**Target formation energy among crystals that contain antimony**

The aim is to find, among 10 crystals that contain antimony, one with a formation energy of -0.58 eV/atom (tolerance 0.01 eV/atom). Candidates are calculated one by one using r2SCAN+D3(BJ)-ATM in the unnamed code. The mean atomic mass of each candidate is already known and is listed below.

```
candidate,structure,mean atomic mass (u)
In8Ge2Sb4SeS,Amm2,103.87
Al2In2SbAsP2,Pmm2,67.78
In4SbAs3,P-43m,100.73
Ga4In4Bi3SbAs4,R3m,111.66
GaSbTeSe2,R3m,95.41
In3Sb2As,P3m1,110.48
In6Sb2As3P,Cm,99.02
Sn2Sb2O7,Fd-3m,53.90
AlGaIn2Sb3As,Cm,95.82
Zn3Al3Sb2AsSe3,Cm,69.37
```

The choice was guided by earlier results for crystals that contain antimony: where the mean atomic mass is higher, the formation energy is mostly higher as well.

First candidate: In8Ge2Sb4SeS, -0.25 eV/atom. The value is above the target, so GaSbTeSe2 is chosen for its lower mean atomic mass of 95.41 u. Its result is -0.31 eV/atom. Taking the last two results as points on a straight line places the target at a mean atomic mass near 57.34 u. With 53.90 u, Sn2Sb2O7 is the nearest remaining candidate. It gives -1.49 eV/atom. With the result too low, the next choice is Zn3Al3Sb2AsSe3, which has a higher mean atomic mass (69.37 u). The calculation gives -0.58 eV/atom. The search ends with this crystal, whose result is within the tolerance.